The target is a band gap of 4.8 eV, within 0.1 eV, and the candidates are 9 crystals of space group Cm. Calculations with GLLB-SC in GPAW are run for one of them at a time. For the structures themselves we relied on a previous relaxation with r2SCAN. Each candidate's mean atomic mass is known in advance. Here they are.

```
candidate     mean atomic mass (u)
Mg2ZnCdSe2S2                  56.1
Cd5HgSeS5                     83.5
Zr2HfGeO8                     46.8
Pb6Te3SeS2                   147.4
YScIn2N4                      52.4
Tl3AsSeS2                    118.7
HfSnS3O                       68.2
Si2Ge2Sn                      64.0
Ga5InN6                       45.6
```

Earlier results for crystals of space group Cm show that those with a higher mean atomic mass mostly have a smaller band gap, and this guides the choice. For Zr2HfGeO8, the first candidate, the band gap is 6.2 eV. We are above the target, so we move to a higher mean atomic mass and take HfSnS3O (68.2 u). The result is 1.4 eV. A straight line through the last two results puts the target at a mean atomic mass of about 53.0 u. Of the remaining candidates, YScIn2N4 comes nearest (52.4 u), and it gives 2.2 eV. Here the search comes to an end, and without a result. What the computations and the guiding rule tell us is that the mean atomic mass of the wanted crystal lies between 46.8 u and 52.4 u. None of the candidates still untried sits in that range. For reference, the closest we got was 6.2 eV, for Zr2HfGeO8, across three runs in total.